### Search for the pressure that sets the density of Zr2Nb3N5 (R-3m)

The aim is to find the pressure at which Zr2Nb3N5 (R-3m) has a density of 7.89 g/cm³, within 0.01 g/cm³. The density is calculated with PBE in the unnamed plane-wave code. Calculations are available only at 0, 1.5, 3 and 4.5 GPa.

The search begins at 0 GPa, with a result of 7.80 g/cm³.

So far the value is too low. The next setting, 3 GPa, is chosen on the side indicated by the fact that pressure raises the density, and it gives 7.88 g/cm³. The result lies within the tolerance, so the search stops here.